Screening films that contain zirconium for a target ionisation energy

Calculations with VASP 6.6.1 at the PBEsol level were carried out candidate by candidate to find which of 9 films that contain zirconium has an ionisation energy of 5.964 eV within 0.100 eV.

For each candidate, the table below gives the band gap obtained in earlier calculations.

```
candidate          crystal structure                    film  band gap (eV)
ZrInAgTe3(010)                P2_1/m                   8.2 Å          0.684
Zr3Hf3Se4O8(001)                   –  8 Å, Se at the surface          1.490
Li2ZrF6(10-10)                 P-31m                   8.6 Å          6.836
Ba2ZrO4(001)                  I4/mmm                  20.2 Å          2.980
Zr3Si3H2N6F4(010)                  –   7 Å, H at the surface          2.467
Cs2ZrI6(111)                   Fm-3m                   6.7 Å          1.946
ZrHfC2(10-10)                   R-3m                   3.8 Å          0.380
ZrHfO4(001)                     P2/c                   7.9 Å          3.451
ZrSeO(001)                     P2_13                   5.8 Å          1.817
```

Since earlier results for films that contain zirconium show that a larger band gap mostly goes with a higher ionisation energy, the candidates are chosen with this in mind.

The first candidate is Li2ZrF6(10-10), with a calculated ionisation energy of 8.804 eV. With the result above the target, we turned to ZrHfO4(001), whose band gap of 3.451 eV is smaller, and found 5.984 eV. This crystal is therefore the one that was looked for, and the search ends after two runs.